# Crystals that contain fluorine: selection of a candidate by mean nearest-neighbour distance

Which of 10 crystals that contain fluorine has a mean nearest-neighbour distance of 2.250 Å, to within 0.030 Å? To answer this, candidates are calculated one after another with PBE in ABINIT 10.8.3. Known values of the mean atomic mass are listed for each candidate in the table below.

| candidate | structure | mean atomic mass (u) |
|---|---|---|
| PbF2 | fluorite | 81.73 |
| MgF2 | fluorite | 20.77 |
| LiZnF3 | cubic perovskite | 25.86 |
| SrIF | P4/nmm | 77.84 |
| KZnF3 | cubic perovskite | 32.29 |
| BiF3 | Fm-3m | 66.49 |
| NaZnF3 | cubic perovskite | 29.07 |
| Ca2AsF | P-3m1 | 43.52 |
| BaSr3I4F4 | I4mm | 81.98 |
| RbZnF3 | cubic perovskite | 41.57 |

The choice of candidates is guided by earlier results for crystals that contain fluorine, in which a higher mean atomic mass mostly accompanies a larger mean nearest-neighbour distance.

The first candidate is Ca2AsF, with a calculated mean nearest-neighbour distance of 2.867 Å.

Since the result is too high, the search moves to a lower mean atomic mass. The candidate MgF2, whose mean atomic mass is 20.77 u, gives 2.161 Å.

According to a linear estimate based on the last two results, the target corresponds to a mean atomic mass of about 23.64 u. LiZnF3, at 25.86 u, is the closest candidate remaining and gives 2.177 Å.

As the result falls short of the target, the next candidate should have a higher mean atomic mass. KZnF3, at 32.29 u, is chosen and yields 2.232 Å.

The search among the crystals is therefore complete, with this crystal meeting the target of 2.250 Å.